9 crystals of space group I-42m. Looking for a band gap of 6.11 eV (within 0.08 eV). One calculation per candidate, HSE06 in VASP 6.6.1.

Below is the volume per atom for every candidate, taken from earlier calculations.

| candidate | volume per atom (Å³) |
|---|---|
| Mg2AlCuTe4 | 30.599 |
| Mg2GaAuS4 | 21.891 |
| ZrHf3O8 | 10.937 |
| Mg2AlCuSe4 | 23.998 |
| Mg2AlCuS4 | 20.543 |
| MgAg2SnSe4 | 27.573 |
| CdCu2GeS4 | 20.085 |
| GaCd2AgSe4 | 27.040 |
| LiAlCd2Te4 | 32.644 |

We pick using a trend seen before in crystals of space group I-42m. Those with a larger volume per atom mostly have a smaller band gap. The trend is not assumed beyond crystals of space group I-42m.

Started with Mg2AlCuS4. Got 3.52 eV. This is below the target, so a crystal with a smaller volume per atom is next: ZrHf3O8, with 10.937 Å³. It gives 6.15 eV. This is the one. We stop here.